## Screening crystals that contain bismuth by formation energy

Target: formation energy of -1.8960 eV/atom ± 0.0900 eV/atom among 15 crystals that contain bismuth. Candidates are calculated one by one with SevenNet-0 in SevenNet. The candidates and their volumes per atom, as found in earlier calculations, are as follows.

```
candidate           volume per atom (Å³)
MnBiS2Cl (C2/m)                   22.857
Y2PdPtBi2 (R3m)                   25.599
LaAl2Bi5O12 (Cm)                  15.397
AlInBiP (R3m)                     30.136
ScPb2BiO6 (Amm2)                  15.356
Ni3Sn2Bi2 (Cm)                    19.797
Li4TaNb2BiO12 (C2)                12.922
RbK2BiI6 (Fm-3m)                  54.738
La2Al3BiO9 (Cmmm)                 10.975
ScAlBi2O6 (P-6m2)                 14.055
AlB2BiO6 (C2)                     14.732
Bi4N3F3 (C2/m)                    17.628
Sn3Bi2 (Pn-3m)                    39.679
Sr2NbBiO6 (Amm2)                  24.344
TiZnBi2O6 (P4/mmm)                12.351
```

Among crystals that contain bismuth, a larger volume per atom has mostly gone with a higher formation energy in earlier results. The search uses this to pick candidates. Starting with AlB2BiO6: -2.3522 eV/atom. To bring the value up, Ni3Sn2Bi2 is chosen for its larger volume per atom (19.797 Å³). Result: -0.1280 eV/atom. A straight line through the last two results puts the target at a volume per atom of about 15.771 Å³. Nearest remaining: LaAl2Bi5O12 (15.397 Å³), which gives -1.9579 eV/atom. The result is close enough to -1.8960 eV/atom, and the search ends with this crystal.